**Tuning the volume per atom of Ba2TiSnO6 (P4/mmm) by strain along [001] under uniaxial stress**

Which strain along [001] under uniaxial stress gives Ba2TiSnO6 (P4/mmm) a volume per atom of 13.343 Å³, within 0.010 Å³? Runs with PBEsol in VASP settle it. No setting other than -1, 0, +1 and +2 % can be run.

Starting point: 0 %, giving 13.271 Å³. The current result is too low. Because stretching a crystal usually gives it more volume, the step goes to +1 %. It gives 13.340 Å³. The result is close enough to 13.343 Å³, and the search ends here.